Target Fermi velocity for ZrHf (WC type): scan of biaxial strain in the (0001) plane

Calculations with r2SCAN in VASP 6.6.1 determine the biaxial strain in the (0001) plane that brings the Fermi velocity of ZrHf (WC type) to 3.84 ×10⁵ m/s within 0.01 ×10⁵ m/s. Runs are possible only at -1, 0, +1 and +2 %.

At 0 % the value is 3.74 ×10⁵ m/s. Too low, direction unknown from one run. Second run at +1 % gives 3.84 ×10⁵ m/s. The search is complete after two runs, as this result lies within tolerance.